**Lattice parameter c of Sr3Ti2O7 (I4/mmm) as a function of share of O replaced by N**

At which share of O replaced by N does the lattice parameter c of Sr3Ti2O7 (I4/mmm) come to 20.551 Å, within 0.010 Å? Calculations with PBE in Quantum ESPRESSO give the answer. Keep in mind that runs exist for 0, 3.57, 7.14 and 14.29 % only.

The first run, at 14.29 %, gives 20.644 Å.

With the first run at the edge of the range and its value too high, there is just one direction left. We continue with 3.57 % and obtain 20.528 Å.

From a linear estimate based on the last two runs, the target should lie at about 5.7 %. Running at 7.14 %, the closest available setting, gives 20.584 Å.

For the settings available, 20.551 Å cannot be hit. It lies between the results of the neighbouring settings 3.57 % and 7.14 %, and neither is within the tolerance. The nearest result is 20.528 Å, from 3.57 %. Drawing a straight line between the two gives about 5.0 % for the target.